### Matching a target ionisation energy within films that contain tellurium

The aim is to find, among 13 films that contain tellurium, a crystal whose ionisation energy is within 0.050 eV of 5.834 eV. Each candidate is calculated in turn with r2SCAN in VASP 6.6.1.

The mean nearest-neighbour distance of each candidate, known from earlier calculations, is listed below.

| candidate | crystal structure | film | mean nearest-neighbour distance (Å) |
|---|---|---|---|
| Ge2Sb2Te5(010) | Cm | 12.0 Å | 2.7755 |
| Rb2TeCl6(111) | Fm-3m | 6.1 Å | 2.7432 |
| Zn3TeSeS(100) | Imm2 | 4.0 Å | 2.3447 |
| KNaTe(001) | Pnma | 13.9 Å | 3.1901 |
| GeSn2Te2Se(11-20) | P3m1 | 4.3 Å | 2.7630 |
| SnPb4Te3S2(11-20) | R-3m | 8.8 Å | 2.8703 |
| Cd2TeSe(100) | Pmn2_1 | 8.9 Å | 2.6591 |
| MgTe(110) | rock salt | 4.2 Å | 2.7189 |
| YbTe(001) | rock salt | 9.3 Å | 3.1035 |
| SnPb4TeS4(11-20) | R3m | 8.5 Å | 2.7453 |
| GaTlTe2(100) | I4/mcm | 8.4 Å | 2.8448 |
| HgCdTe2(11-20) | R3m | 7.0 Å | 2.7931 |
| NaLaTe2(10-10) | R-3m | 4.0 Å | 3.0218 |

Among films that contain tellurium, a larger mean nearest-neighbour distance has mostly gone with a lower ionisation energy in earlier results. The choice is guided by this.

We start with MgTe(110), whose ionisation energy comes out as 5.181 eV.

Being too low, the result calls for a smaller mean nearest-neighbour distance. Cd2TeSe(100), with 2.6591 Å, gives 5.861 eV.

This is the crystal sought, and the search ends.